### Adjusting strain along [1-100] under uniaxial stress to set the volume per atom of SiO2 (P6_3/mmc)

For SiO2 (P6_3/mmc), the strain along [1-100] under uniaxial stress giving a volume per atom of 16.90 Å³, within 0.01 Å³, was sought. The runs used PBEsol in the unnamed code. Runs were available for -3, -2, -1 and 0 %, and only for these.

The run at -2 % came first and yielded 16.97 Å³. The value so far was too high. Because stretching a crystal usually gives it more volume, the next run used -3 %, which gave 16.91 Å³. With this the target of 16.90 Å³ was met within the tolerance, and the search stopped.